**Biaxial strain in the (001) plane and the in-plane stress of FeCo3 (Pmm2)**

Problem: determine the biaxial strain in the (001) plane that gives FeCo3 (Pmm2) an in-plane stress of -0.85 GPa ± 0.10 GPa. Method: CHGNet 0.3.0, as run in the chgnet package. The setting can take only the values -1, -0.5, +0.5 and +1 %, and each run uses one of these.

Starting at -1 %, the calculation gives -1.29 GPa.

So far the value is too low. It is known that more stretching needs more tensile stress. The search therefore moves to +0.5 %, with the result 0.81 GPa.

A straight line through the last two points puts the target near -0.69 %. We run at -0.5 %, the nearest available setting, and obtain -0.80 GPa.

This meets the target of -0.85 GPa within the tolerance. The search is complete.